For 15 crystals of space group Imm2 that contain molybdenum I look for a mean nearest-neighbour distance of 2.8077 Å, allowing 0.0300 Å. The mean nearest-neighbour distance is calculated in VASP 6.6.1 with r2SCAN, one candidate after another. For every candidate I already have the mean atomic mass, as the following table shows.

| candidate | mean atomic mass (u) |
|---|---|
| Ti2VMoN2 | 45 |
| Ti3MoN2 | 45 |
| TiNbMo2 | 83 |
| Hf3MoN2 | 110 |
| W5MoN6 | 92 |
| TaMoC2 | 75 |
| NbMoN2 | 54 |
| ReMoTe2S2 | 100 |
| HfTi2MoN2 | 66 |
| WMoN2 | 77 |
| VMo3Si4Ge4 | 62 |
| HfTi2MoO8 | 42 |
| HfNbW2Mo2 | 138 |
| AlW2Mo | 123 |
| W2MoN3 | 84 |

In earlier results for crystals of space group Imm2 that contain molybdenum, crystals with a higher mean atomic mass mostly had a larger mean nearest-neighbour distance. I rely on this when picking the next candidate.

The first candidate is TiNbMo2, and its mean nearest-neighbour distance comes out as 2.7096 Å. Too low. I therefore pick ReMoTe2S2, whose mean atomic mass is higher at 100 u, and obtain 2.4933 Å. This goes against the rule: ReMoTe2S2 lies further from the target than before. So mean atomic mass alone does not settle the matter, and I continue. To bring the value up I take AlW2Mo, whose mean atomic mass of 123 u is higher. It yields 2.6707 Å. Since the result lies below the target, I choose a candidate with a higher mean atomic mass. It is HfNbW2Mo2 (138 u), and the result is 2.8004 Å. The search is complete after four runs, since this is the crystal sought.